A search of crystals of three elements for a specified maximum zone-centre phonon frequency without LO shift

Which of 11 crystals of three elements has a maximum zone-centre phonon frequency without LO shift of 701.9 cm⁻¹, within 20.0 cm⁻¹? We calculated the maximum zone-centre phonon frequency without LO shift with PBE in VASP, one candidate at a time. The bulk modulus of each candidate, known from earlier calculations, is listed in the following table.

```
candidate,structure,bulk modulus (GPa)
WMoN2,P3m1,279.22
Y2Te2O,P-6m2,58.91
Ga5Sb4As,Imm2,47.21
Hg3TeS2,P3m1,43.29
ZrGeO4,Cmmm,198.53
LiMgBi,half-Heusler,33.71
NiAuSb2,P-3m1,93.12
Zn3HgTe4,P3m1,40.11
ScAlO3,R3m,192.71
In6AsP5,C222,57.43
TiAl6W,P4/mmm,125.44
```

Earlier results for crystals of three elements show that those with a higher bulk modulus mostly have a higher maximum zone-centre phonon frequency without LO shift. This trend was used to guide the choice among the candidates.

The calculation for Zn3HgTe4, taken first, gives 181.7 cm⁻¹. With the value below the target, the search moved to WMoN2, a crystal with a higher bulk modulus (279.22 GPa), which gives 706.0 cm⁻¹. This agrees with the target of 701.9 cm⁻¹ within the tolerance, so this crystal is the one sought, identified after two runs.